The exercise asked at which share of Hf replaced by Zr the band gap of HfO2 (P2_1/c) reached 4.304 eV, within 0.020 eV. Calculations with r2SCAN in VASP were used to answer it. We took the crystal structures as previously relaxed with PBEsol. Calculations were limited to the settings 0, 25, 50, 75 and 100 %.

We began at 25 % and obtained 4.399 eV. As the first value was too high and its trend unknown, a second run was made at 75 %, which gave 4.196 eV.

According to a straight line through the two latest points, the target lay near 48 %. A run at 50 %, as close to this as possible, gave 4.318 eV. The value was within the tolerance of the target, which ended the search.